Which of the 10 crystals that contain zirconium has a formation energy of -0.432 eV/atom, within 0.100 eV/atom? We calculate the formation energy of one candidate after another with MACE-MPA-0 in MACE. Each candidate has already had its mean nearest-neighbour distance calculated, and these earlier results are summarised below.

| candidate | mean nearest-neighbour distance (Å) |
|---|---|
| ZrTiO4 (I4_1/a) | 1.91 |
| ZrNi (Cmcm) | 2.65 |
| ZrTi2TaSi8 (Pmm2) | 2.52 |
| KCaZrNbO6 (F-43m) | 2.20 |
| ZrCu2 (Cmcm) | 2.64 |
| ZrTiGe2O6 (Pmm2) | 1.97 |
| ZrPt (Cmcm) | 2.76 |
| Sr7CaZr8O24 (Pm-3m) | 2.27 |
| Zr3GeO8 (Pmmm) | 2.14 |
| ZrTaN2 (P-6m2) | 2.23 |

For crystals that contain zirconium, earlier results indicate that the mean nearest-neighbour distance and the formation energy mostly rise together, with a larger mean nearest-neighbour distance going with a higher formation energy. We let this guide the search.

ZrTaN2 is calculated first, and its formation energy is -1.415 eV/atom. That is too low, so the next candidate should have a larger mean nearest-neighbour distance: ZrCu2, with 2.64 Å, which gives -0.069 eV/atom. A linear estimate based on the last two results gives a mean nearest-neighbour distance of about 2.53 Å, and ZrTi2TaSi8, with 2.52 Å, is closest among the remaining candidates. Its result is -0.531 eV/atom. ZrTi2TaSi8 meets the target of -0.432 eV/atom with -0.531 eV/atom, after three runs.